We look for the strain along [0001] under uniaxial stress at which the volume per atom of Si7GeSnC7 (P3m1) reaches 12.191 Å³, within 0.007 Å³, using MACE-MPA-0 in MACE 0.3.16. Only the settings -1, -0.5, 0, +0.5 and +1 % are available for runs.

At 0 %, the first result is 12.210 Å³.

Next comes −0.5 %, chosen because stretching a crystal usually gives it more volume and the value so far is too high. This run gives 12.177 Å³. No setting reaches the target. −0.5 % and 0 % are neighbours, and 12.191 Å³ lies between their results, yet neither falls within the tolerance. The closest is −0.5 %, with 12.177 Å³, and a straight line between the two results meets the target at about −0.29 %.